Using PBEsol in VASP, I look for the thickness of a film with (0001) faces at which the density of states near the Fermi level of Co (hcp) equals 0.870 states/eV per atom, within 0.001 states/eV per atom. You can choose among 6, 9.9, 13.9 and 17.9 Å, since these are the settings at which runs can be done.

My first run, at 6 Å, gives 1.174 states/eV per atom. My first run already used a setting at one end of the range, and its value came out too high. That leaves only settings on one side, so I try 9.9 Å next. It gives 0.952 states/eV per atom.

I moved in the right direction but fell short, so the next run is at 13.9 Å, further on. It gives 0.870 states/eV per atom. The result lies within the tolerance, so I am done after three runs.

All runs from this section appear in the table below, in the same order as I made them.

```
thickness (Å),DOS within 0.2 eV of the Fermi level (states/eV per atom)
6,1.174
9.9,0.952
13.9,0.870
```